Goal: a mean nearest-neighbour distance of 2.8573 Å ± 0.0400 Å among 9 crystals of space group P-3m1. Candidates are calculated one by one (PBEsol, VASP). Already available for all candidates is the mean atomic mass:

| candidate | mean atomic mass (u) |
|---|---|
| Cd5HgS6 | 79.58 |
| KAgBr2 | 76.69 |
| Ir3Si2 | 126.57 |
| Sr3Ti2RuO9 | 40.24 |
| Li2MgAg3 | 60.30 |
| NiSn2 | 98.70 |
| MgCu2SiO4 | 30.43 |
| NbV2N3 | 39.47 |
| La3ZnAg2 | 116.31 |

Guide: for crystals of space group P-3m1, earlier results show a larger mean nearest-neighbour distance mostly where the mean atomic mass is higher. First: Sr3Ti2RuO9, giving 2.1062 Å. Below the target, so a higher mean atomic mass is needed: NiSn2, at 98.70 u, gives 2.5759 Å. Too low, hence La3ZnAg2, with mean atomic mass 116.31 u, which is higher. It gives 3.1916 Å. Result: none found. The results so far and the search rule place the wanted mean atomic mass between 98.70 u and 116.31 u, but no untried candidate lies in that range. Closest: NiSn2, with 2.5759 Å.